The search looks for the biaxial strain in the (001) plane that brings the volume per atom of TiSiO4 (Pmmm) to 8.889 Å³ within 0.020 Å³, using PBEsol calculations in VASP. Only the settings -3, -2, -1 and 0 % are available for runs.

The search starts at 0 % with a result of 9.178 Å³. It is known that stretching a crystal usually gives it more volume. As the value so far is too high, -2 % is chosen next and yields 8.880 Å³. This meets the target 8.889 Å³ within the tolerance. The search ends here, after two runs.